The aim of this numerical experiment is to find the biaxial strain in the (010) plane at which the in-plane stress of Fe2Ni3Pd2Ru (Pmm2) reaches -3.59 GPa, within 0.40 GPa, using PET-OMat-S calculations in UPET. Within the present set of calculations, the setting can take only the values -1.5, -0.75, +0.75 and +1.5 %, and values in between are not accessible.

We begin at +0.75 %, where the calculation yields 1.87 GPa. As the current result is too high and more stretching needs more tensile stress, the search continues on the side this indicates, with -1.5 %. That run gives -3.80 GPa.

The run at -1.5 % gives -3.80 GPa, which is within the tolerance, so the search is complete after two runs. An interpolation between the calculated points indicates that the value would equal -3.59 GPa at roughly -1.417 %.